# Finding the biaxial strain in the (0001) plane that gives Al2AsP (R3m) a set volume per atom

The aim is to find the biaxial strain in the (0001) plane that gives Al2AsP (R3m) a volume per atom of 22.5 Å³, to within 0.1 Å³. We run calculations with r2SCAN in GPAW to find it. The runs are limited to -2.4, -1.2, 0, +1.2 and +2.4 %.

At -2.4 %, the first run gives 21.0 Å³.

The value so far is too low. We know that stretching a crystal usually gives it more volume. So the next run used -1.2 %. It gave 21.3 Å³.

We draw a straight line through the last two results. It meets the target at about +3.6 %. So we run at +2.4 %, the closest available setting, and get 22.5 Å³.

So the target of 22.5 Å³ is met within the tolerance. It took three runs.